Selecting among crystals of three elements by effective electron mass

Among 12 crystals of three elements, one with an effective electron mass of 0.76 mₑ is wanted, to within 0.03 mₑ. The effective electron mass is obtained for each candidate in turn with LDA, using GPAW 26.7.0. All crystal structures were relaxed beforehand with PBE. Earlier calculations provide the band gap of every candidate, as listed in the following table.

```
candidate        band gap (eV)
GaI3O9 (P6_3)              3.0
Sn2CO6 (C222)              1.4
Zn2TeS (P-4m2)             0.7
ZrHfO4 (P4/mmm)            3.1
Sc5Ga2N7 (C2/m)            0.4
Li6BrF5 (P2/m)             2.8
ZnGa2Te4 (I-4)             0.9
Zr2GeO6 (C222)             4.3
GeSnO3 (Amm2)              0.9
Ge2TeS (Pm)                0.4
TaGaO4 (Cmc2_1)            2.3
PbClF (P4/nmm)             3.2
```

The choice is guided by earlier results for crystals of three elements: within that group, those with a larger band gap mostly show a larger effective electron mass.

1. The first candidate is GeSnO3, with an effective electron mass of 0.36 mₑ.
2. This is too low, so the next candidate has a larger band gap: GaI3O9, with 3.0 eV. It gives 0.77 mₑ.

This crystal matches the target within the tolerance and is the one sought.